# Selecting from sheets that contain sulfur by effective hole mass

One candidate at a time, the effective hole mass of 13 sheets that contain sulfur is calculated with PBE+D3(BJ) in VASP until one lies within 0.02 mₑ of 0.83 mₑ.

Earlier calculations give the band gap of each candidate, as listed below.

```
candidate	form	band gap (eV)
Bi2S2O	single layer	1.0
Hf2Sn2Se5S3	single layer	0.9
Sn4Se5S3	2 layers	0.7
Cu2WS4	single layer	1.6
W4S3O5	2 layers	0.9
ZnGa2S4	single layer	1.3
ZrSn2S6	2 layers	0.9
SI2O6	2 layers	2.0
Hf2SeS3	2 layers	0.8
ZrSeS	5 layers	0.4
YInSe2S	single layer	1.6
ScBiTe2S	single layer	0.9
Al6Te3Se2S	single layer	1.2
```

Among sheets that contain sulfur, a larger band gap has mostly gone with a larger effective hole mass in earlier results. The choice of candidates follows this trend. The first candidate is ZrSeS, with an effective hole mass of 0.22 mₑ. The value lies below the target, so the search turns to a larger band gap and takes Bi2S2O, at 1.0 eV. This gives 0.11 mₑ. Moving away from the target, the result for Bi2S2O goes against the rule of thumb, and the band gap is evidently not all that counts. The search goes on. With the result too low, Cu2WS4 is chosen for its larger band gap of 1.6 eV. It yields 0.57 mₑ. From a linear estimate through the last two results, the target lies near a band gap of 1.9 eV. The closest remaining candidate is SI2O6, at 2.0 eV, which gives 0.84 mₑ. That value lies close enough to 0.83 mₑ, and this crystal ends the search after four runs.